Setting the ionisation energy of SnSe (single layer) by biaxial strain in its plane

The ionisation energy of SnSe (single layer) depends on the biaxial strain in its plane. Target: 4.391 eV, tolerance 0.030 eV. Each run is a PBE calculation in VASP 6.6.1. The calculations cover -2, -1, 0, +1 and +2 %. No other settings are available.

First run, at +2 %: 4.656 eV.

Run one was made at an extreme setting and came out too high. That leaves settings on one side only. 0 % is next, with a result of 4.388 eV. This is within the tolerance. The search ends after two runs.